Tuning the in-plane stress of ZrHfO4 (Pc) by biaxial strain in the (001) plane

This section asks which biaxial strain in the (001) plane gives ZrHfO4 (Pc) an in-plane stress of 2.3 GPa, within 0.4 GPa, and answers it with PET-OMat-S calculations in UPET. Calculations can be done at -1, -0.5, +0.5 and +1 % and at no other setting.

At +1 %, the first run gives 4.3 GPa. It is known that more stretching needs more tensile stress. With the current value too high, the search continues at +0.5 %, which yields 2.2 GPa. The result lies close enough to 2.3 GPa, so the search stops after two runs. An interpolation between runs puts the exact value of 2.3 GPa at about +0.524 %.